A wanted electron affinity and where to find it among single layers

Among 16 single layers, we look for one whose electron affinity equals 4.5 eV to within 0.1 eV. The electron affinity is calculated with r2SCAN in VASP, one candidate after another. Before starting, we list the band gap of each candidate, which is known from earlier calculations.

```
candidate	band gap (eV)
Zr2PtSe2S4	1.41
BaBi2Te4	1.41
Bi2Sb4Se9	0.77
Pt3Se2S4	1.89
AlB2N3	4.36
Sc2Ge2S5	1.17
HfSnS4	0.72
Al6Se5S	2.29
ZrSn3Se8	0.56
AlN	3.47
Cd2I2BrCl	2.98
ZrCl2	0.76
Ga3TeSe2	2.01
ZrTiSe2S2	0.20
ZrSe2	0.90
Zr2HfS6	1.60
```

For single layers, earlier results suggest that the band gap and the electron affinity tend to move in opposite directions: a larger band gap mostly comes with a smaller electron affinity. This helps us choose among the candidates.

The first candidate is Sc2Ge2S5, and the calculation gives an electron affinity of 5.0 eV. As the last result is too high, we pick Zr2HfS6, whose band gap of 1.60 eV is larger, and find 5.2 eV. The result for Zr2HfS6 moved away from the target, against the rule of thumb, so the band gap is evidently not all that counts. We nevertheless continue the search. Since the result is too high, Al6Se5S comes next. Its band gap of 2.29 eV is larger. The calculation gives 3.8 eV. The straight line through the two most recent results reaches the target at a band gap of about 1.95 eV. Choosing the nearest remaining crystal, Ga3TeSe2 with 2.01 eV, we find 3.7 eV. The rule of thumb fails for Ga3TeSe2, whose result lies further from the target, and this reminds us that the band gap is not the only influence. We carry on with the search. Since the value is too low, the search turns to a smaller band gap, choosing Pt3Se2S4 (1.89 eV). It gives 4.5 eV. That falls within the tolerance, so the search ends here with this crystal after five runs.